To find the biaxial strain in the (010) plane that brings the density of WMo3S8 (Imm2) to 5.737 g/cm³ within 0.020 g/cm³, runs with r2SCAN+D3(BJ) in VASP are made at several settings. Runs could be performed at -2, -1, 0, +1 and +2 % and at no other settings.

To begin with, a run at 0 % gives 5.633 g/cm³. Here the value was too low, and stretching a crystal usually lowers its density. The next setting chosen on that basis was -1 %, giving 5.725 g/cm³. Since this is within the tolerance of the target value, the search was complete after two runs.